The question here is which share of Sn replaced by Ge gives Sn (I4_1/amd) a lattice parameter a of 5.48 Å, within 0.04 Å. I calculated it with PBEsol in VASP 6.6.1. Runs are possible at 0, 25, 50, 75 and 100 % and at no other settings.

I started at 25 %, which gives 5.66 Å. The result is too high. I made a second run at 75 % to find the direction, and it gives 5.30 Å.

A straight line through the last two runs reaches the target at about 50 %. The nearest setting available is 50 %, which gives 5.46 Å. That is within the tolerance, so the search ends here.

Below is the full list of runs, in the same order as I carried them out.

```
share replaced (%),a (Å)
25,5.66
75,5.30
50,5.46
```